Among 12 crystals that contain arsenic, one with a volume per atom of 13.55 Å³ (tolerance 0.50 Å³) is sought. Candidates are calculated one after the other with HISS in the unnamed plane-wave code. The following table lists the candidates together with their known mean atomic mass.

| candidate | mean atomic mass (u) |
|---|---|
| NbAs (I4_1md) | 83.91 |
| MoAs (WC type) | 85.44 |
| Cd2Ge2As3P (C2) | 78.23 |
| Sr2NiCuAs2 (P-6m2) | 74.55 |
| BAs (wurtzite) | 42.87 |
| Al6SbAs4P (P3m1) | 51.19 |
| In6SbAs4P (P3m1) | 95.11 |
| Ga2AsN (Cm) | 57.09 |
| Cd2Ge2AsP3 (C2) | 67.24 |
| Mo3As2P (P-62c) | 78.11 |
| Zn3In3AsP2Te3 (Cm) | 88.36 |
| Zn3In3As2PTe3 (Cm) | 92.02 |

The choice of candidates is guided by earlier results for crystals that contain arsenic, in which a higher mean atomic mass mostly came with a larger volume per atom. A first calculation, for Cd2Ge2As3P, yields 24.10 Å³. That is above the target, so we choose BAs, whose mean atomic mass of 42.87 u is lower. It gives 13.39 Å³. Since this is within the tolerance of the target, no further crystals need to be examined.